The Sommerfeld coefficient of TiAl10W (P312) should come to 1.397 mJ/(K²·mol of atoms), within 0.010 mJ/(K²·mol of atoms). Runs with PBEsol+DMFT in w2dynamics 1.1.5 on the bands of Quantum ESPRESSO 7.5 search for the biaxial strain in the (0001) plane that gives it. Relaxation of the structures was done earlier with PBEsol, not with the method used here. The calculations assume a paramagnet at 600 K. Settings are limited to 0, +0.5, +1 and +1.5 %.

First run at 0 %: 1.347 mJ/(K²·mol of atoms). The opening run took the outermost setting and fell short of the target. This leaves a single direction open. Moving to +0.5 % gives 1.397 mJ/(K²·mol of atoms). This meets the target of 1.397 mJ/(K²·mol of atoms) within tolerance, and no further runs are needed.